Among 10 crystals of space group Pmn2_1, I searched for one with a density of 4.16 g/cm³, within 0.10 g/cm³. The calculations used PET-MAD-S 1.6 in UPET 0.3.1, one candidate per run. The mean atomic mass is already known for each candidate. Here it is:

| candidate | mean atomic mass (u) |
|---|---|
| NbMoS4 | 52.85 |
| ScNbB2 | 39.87 |
| ZrTiN | 51.03 |
| SrMgF4 | 31.32 |
| OsTeSe | 132.27 |
| CdPbS2 | 95.93 |
| TiMoP | 58.26 |
| Li3PO4 | 14.47 |
| ScAlAsP | 44.46 |
| Sr2LiInSb2 | 90.09 |

Among crystals of space group Pmn2_1, a higher mean atomic mass mostly goes with a higher density. That is what earlier results show. It guided my choice here.

TiMoP came first. Its density is 6.79 g/cm³. Too high, so I picked Li3PO4, whose mean atomic mass is lower at 14.47 u. Its result is 2.51 g/cm³. The linear estimate from the last two results points to a mean atomic mass near 31.35 u. The closest remaining candidate is SrMgF4, with 31.32 u. Its result is 4.19 g/cm³. That settles it, after three runs in total.